This section describes a search among 8 crystals of space group I4/mmm for a maximum zone-centre phonon frequency without LO shift of 286.23 cm⁻¹, within a tolerance of 9.00 cm⁻¹. Each candidate was calculated in turn with SevenNet-0 as implemented in SevenNet. From earlier calculations, the volume per atom of each candidate is known. We list these values here.

| candidate | volume per atom (Å³) |
|---|---|
| Co2IrSi6 | 13.83 |
| BaMnAsP | 22.54 |
| SrMg2Sn2S5 | 23.45 |
| Ba2NbO4 | 16.77 |
| Mg2ZnO3 | 9.83 |
| BaMnSbP | 25.70 |
| Sr4Sb2O | 30.86 |
| Na3BrCl2 | 24.57 |

Among crystals of space group I4/mmm, a larger volume per atom mostly goes with a lower maximum zone-centre phonon frequency without LO shift, according to earlier results. This guides which candidate to try next.

1. The first candidate is Co2IrSi6, whose maximum zone-centre phonon frequency without LO shift comes out as 377.59 cm⁻¹.
2. Too high a value calls for a larger volume per atom. The next candidate is Ba2NbO4, at 16.77 Å³, and it gives 481.95 cm⁻¹.
3. With Ba2NbO4, the result went the wrong way, which means the volume per atom is not all that counts. We nevertheless continue the search. Since the result is too high, we moved to a larger volume per atom and calculated Sr4Sb2O (30.86 Å³), obtaining 281.87 cm⁻¹.

That matches the target of 286.23 cm⁻¹, so this is the crystal sought, found after three runs.